Finding a desired mean nearest-neighbour distance among crystals that contain nickel

Target: a mean nearest-neighbour distance of 2.4643 Å, within 0.0100 Å. Candidates: 13 crystals that contain nickel. Method: PET-OMat-S in UPET 0.3.1, one candidate per run. The table lists the mean atomic mass of each candidate, which is already known.

```
candidate,mean atomic mass (u)
Ni2CuSn (P4/mmm),74.9
TiNiSn (half-Heusler),75.1
Ti7NiSi8 (Pm),38.7
AlIn3Ni2 (Cmmm),81.5
BaNiIr2 (R3m),145.1
NiCuRu2 (Cm),81.1
Zn2Fe3Ni5 (P4/mmm),59.2
TiNiSi (half-Heusler),44.9
Al3FeNi3Cu (P4mm),47.1
Co3Ni2Pd2 (R3m),72.4
MgNiTe4 (P2_1/c),98.9
CoNi2WO6 (R3),45.6
CoNiSi4 (P4/nmm),38.3
```

In earlier results for crystals that contain nickel, a larger mean nearest-neighbour distance mostly comes with a higher mean atomic mass. Candidates are chosen with this in mind.

For BaNiIr2, the first candidate, the mean nearest-neighbour distance is 2.6506 Å. This is too high, so a crystal with a lower mean atomic mass is next: MgNiTe4, with 98.9 u. It gives 2.6797 Å. Against expectation, MgNiTe4 moved the result away from the target. Mean atomic mass is only part of the picture. The search continues. Since the value is too high, we try Co3Ni2Pd2. Its mean atomic mass of 72.4 u is lower. The result is 2.5263 Å. A linear estimate from the last two results points to a mean atomic mass near 61.7 u. The closest remaining candidate is Zn2Fe3Ni5 (59.2 u). Its result is 2.5063 Å. Since the value is too high, we try Al3FeNi3Cu. Its mean atomic mass of 47.1 u is lower. The result is 2.4643 Å. The result is close enough to 2.4643 Å, so this is the crystal looked for.